We have 14 crystals that contain lead and want the one whose mean nearest-neighbour distance is 2.94 Å, give or take 0.04 Å. Each candidate is calculated separately with r2SCAN in the unnamed code.

The mean atomic mass is already known for every candidate, as listed below.

| candidate | structure | mean atomic mass (u) |
|---|---|---|
| Ba4Zr2SnPbO12 | I4/mmm | 62.5 |
| Si3SnPbC3 | Pm | 55.8 |
| HfSnPb2O6 | C2/m | 80.8 |
| In3Ru2Pb | Pmma | 125.6 |
| TaRuPb2O6 | P4/mmm | 79.2 |
| CaZrAg2Pb2 | P-62m | 126.9 |
| GeSnPb2Se4 | P4/mmm | 115.2 |
| TiPb2O6 | C222 | 62.0 |
| PbSeS | Ima2 | 106.1 |
| Zn2Pb2SeS3 | P3m1 | 90.0 |
| Cd2PbSe2S | P-3m1 | 103.7 |
| CdSiPb | P6_3/mmc | 115.9 |
| SiGe2Pb | Cm | 95.1 |
| RePbF6 | R-3m | 63.4 |

Earlier results for crystals that contain lead show that those with a higher mean atomic mass mostly have a larger mean nearest-neighbour distance. That is a useful guide when choosing the next candidate.

1. The calculation for TaRuPb2O6, the first candidate, gives 2.12 Å.
2. That is too low, so the next candidate should have a higher mean atomic mass: CaZrAg2Pb2, with 126.9 u. It gives 2.94 Å.

So this crystal is the one, found after two runs.